Calculations with PBEsol, carried out in GPAW, are used to find the biaxial strain in the (0001) plane at which Si5Ge3 (P3m1) has a minimum direct gap of 0.58 eV, to within 0.01 eV. At settings other than -1.5, -1, -0.5 and 0 %, no runs could be done.

The calculation at 0 % serves as a starting point and gives 0.51 eV. At the outermost setting the first result falls short of the target. The remaining candidates all lie on one side of it, so −1 % follows, with the result 0.67 eV. A linear estimate from the last two results places the target near −0.44 %. The run is made at −0.5 %, the closest available setting, and yields 0.59 eV. Since this value satisfies the tolerance, the search terminates after three runs.